The question for TaRuS4 (P2_1/c) is at which pressure its mean nearest-neighbour distance reaches 2.3575 Å, within 0.0030 Å. We answer it with r2SCAN calculations in VASP. We can run the calculation at 0, 5, 10 and 15 GPa, but not at settings between these values.

The first run, at 10 GPa, gives 2.3368 Å. Our current value was too low. Physics helps here: pressure usually brings the atoms closer together. That fixes the side of the next setting, 0 GPa, and the run there gave 2.3830 Å. From a linear estimate through the last two points, the target lies near 5.5 GPa. We ran the closest available setting, 5 GPa, and obtained 2.3580 Å. This result is inside the tolerance, so the search is complete.